# Adjustment of pressure to reach the required lattice parameter a of Si5Ge (P3m1)

For Si5Ge (P3m1), the pressure was sought at which the lattice parameter a equalled 3.8499 Å to within 0.0030 Å. All runs used PBE in GPAW 26.7.0. Runs were restricted to 0, 1, 2, 3 and 4 GPa.

The search started at 0 GPa, which gave 3.9053 Å. It was known that pressure usually shortens the lattice parameters. As the current value was too high, the search moved to 1 GPa, which gave 3.8904 Å.

A straight line through the last two runs reached the target at about 3.7 GPa. The nearest available setting was 4 GPa, which gave 3.8498 Å. This was within the tolerance, and the search ended after three runs.